The question addressed here is which thickness of a film with (111) faces gives SrF2 (fluorite) a band gap of 6.28 eV, to within 0.01 eV. Runs are carried out with PW91 in FLEUR. Prior to these calculations, all structures had been relaxed using PBE. Calculations can be run only at the following settings: 6.8, 10.1, 13.5 and 16.9 Å.

Starting at 6.8 Å yields 6.21 eV. The first run was made at one end of the range of settings, and its value came out too low. Only settings on one side of it therefore remain, so 13.5 Å was run next, giving 6.31 eV. The runs at 6.8 Å and 13.5 Å now bracket the target. A run at the intermediate setting 10.1 Å gives 6.28 eV. This falls within tolerance, so the search is complete after three runs.